Which of 9 crystals of space group Pm-3m has a longitudinal speed of sound of 3.984 km/s, within 0.050 km/s? The longitudinal speed of sound is calculated with PBE+D3(BJ) in CP2K, one candidate at a time. For each candidate, the volume per atom from earlier calculations is given in the table below.

| candidate | volume per atom (Å³) |
|---|---|
| Sr3PbO | 27.83 |
| K3LiI4 | 39.59 |
| Sr3BiP | 37.58 |
| Sn4As3P | 23.29 |
| Sr3BiAs | 39.68 |
| Sn4AsP3 | 22.07 |
| Ba3PbO | 33.83 |
| Sr3BiN | 28.51 |
| KLi3I4 | 31.15 |

Earlier results for crystals of space group Pm-3m show that a larger volume per atom mostly goes with a lower longitudinal speed of sound. This is used to guide the choice of candidates. For KLi3I4, the first candidate, a longitudinal speed of sound of 3.049 km/s is calculated. Since the result is too low, a smaller volume per atom is required. The candidate Sn4AsP3 (22.07 Å³) gives 4.710 km/s. By a straight line through the last two points, the target lies near a volume per atom of 26.04 Å³. Sr3PbO, with 27.83 Å³, comes closest and gives 3.968 km/s. The target, 3.984 km/s, is met by this crystal, which is therefore the one sought.